Finding the shear strain between [1-100] and [0001] that gives InAlSb2 (R3m) the band gap we want

Here we're looking for the shear strain between [1-100] and [0001] that gives InAlSb2 (R3m) a band gap of 0.536 eV, within 0.005 eV. The calculations are done with PBEsol+D3 in SIESTA. We can only run it at 0, +2.25, +4.5 and +6.75 %, so those are the settings to pick from.

The first run, at +4.5 %, gives 0.486 eV. We're under the target. To see which way things go, we try +2.25 %, and that gives 0.516 eV. From a straight line through the last two runs, the target should be around +0.8 %. We run at 0 %, the nearest available setting, and get 0.533 eV. This is close enough to 0.536 eV, within the tolerance, so the search is done after three runs.

Here is the whole sequence of runs, first to last.

```
strain (%)  band gap (eV)
4.5                 0.486
2.25                0.516
0                   0.533
```